Determination of the biaxial strain in the (0001) plane at which Si4SnC (P3m1) attains a prescribed in-plane stress

The biaxial strain in the (0001) plane at which the in-plane stress of Si4SnC (P3m1) attains 1.19 GPa, to within 0.20 GPa, is to be determined. For this purpose, calculations are carried out with r2SCAN using VASP. The settings open to calculation are restricted to -1.6, -0.8, +0.8 and +1.6 %.

The search is begun at −1.6 %, where −2.38 GPa is obtained.

Because the current result is too low and more stretching needs more tensile stress, the search proceeds to +0.8 %. The value found there is 1.27 GPa.

This is within the tolerance, and the search ends.